Setting the effective electron mass of La4Ti3O12 (R-3) through the biaxial strain in the (0001) plane

This workflow searches for the biaxial strain in the (0001) plane that brings the effective electron mass of La4Ti3O12 (R-3) to 1.67 mₑ (tolerance 0.01 mₑ). Each run is a PBEsol calculation in VASP 6.6.1. Calculations can be carried out only at -2.25, -1.5, -0.75 and 0 %, so any answer is restricted to these settings.

At 0 %, the initial run yields 1.60 mₑ. With the first run at the limit of the range giving too low a value, the remaining settings all lie on one side of it. Of these, -0.75 % is taken next. The result is 1.63 mₑ.

A straight line through the last two runs reaches the target at about -1.75 %. The nearest available setting is -1.5 %, which gives 1.67 mₑ. This lies within the tolerance, so the search ends.